## Screening crystals of space group Cmcm by effective electron mass

Among 9 crystals of space group Cmcm, we look for an effective electron mass of 0.295 mₑ, within 0.020 mₑ. Calculations with AM05 in SIESTA 5.4.2 test the candidates one after another.

Earlier calculations give the minimum direct gap of each candidate. The table lists them.

\begin{tabular}{lr}
\hline
candidate & minimum direct gap (eV) \\
\hline
CsCu2I3 & 2.14 \\
InPbI3 & 1.84 \\
NaCu2Br3 & 1.86 \\
NaAuO2 & 1.39 \\
TlPbI3 & 2.02 \\
AgPbI3 & 1.81 \\
CsCu2Br3 & 1.83 \\
SrLuCuS3 & 1.42 \\
SrScCuS3 & 1.10 \\
\hline
\end{tabular}

Earlier results for crystals of space group Cmcm show a trend. Those with a larger minimum direct gap mostly have a smaller effective electron mass. This guides the choice.

For CsCu2Br3, the first candidate, the calculation gives 0.338 mₑ. Above target, so the search turns to a larger minimum direct gap. NaCu2Br3 has 1.86 eV and gives 0.390 mₑ. The result for NaCu2Br3 moved away from the target. The rule of thumb failed here. Minimum direct gap is not all that counts. The search goes on. To bring the value down toward the target, we move to a larger minimum direct gap with TlPbI3, whose minimum direct gap is 2.02 eV. Its result is 0.329 mₑ. Next comes a linear estimate: a minimum direct gap of about 2.11 eV. That points to CsCu2I3, whose minimum direct gap is 2.14 eV. It gives 0.286 mₑ. The result matches 0.295 mₑ within the tolerance. The search among the crystals stops here.